We look for the biaxial strain in the (001) plane that brings the product of resistivity and mean free path of YIn3 (Cu3Au type) to 11.69 ×10⁻¹⁶ Ω m², allowing a deviation of 0.04 ×10⁻¹⁶ Ω m². The runs are PBEsol calculations carried out in the unnamed code. Calculations are available only at 0, +0.5, +1 and +1.5 %, so the answer has to be chosen from among these settings.

The first run, at 0 %, gives 10.95 ×10⁻¹⁶ Ω m². We started at one end of the available settings, and the value there is too low. Only the settings on the opposite side can help, so the next run uses +1 % and yields 11.24 ×10⁻¹⁶ Ω m². The last step went the right way but not far enough, so the next run is at +1.5 %, further on. It gives 11.71 ×10⁻¹⁶ Ω m². Since this lies within the tolerance of the target value, we stop here, having made three runs in total.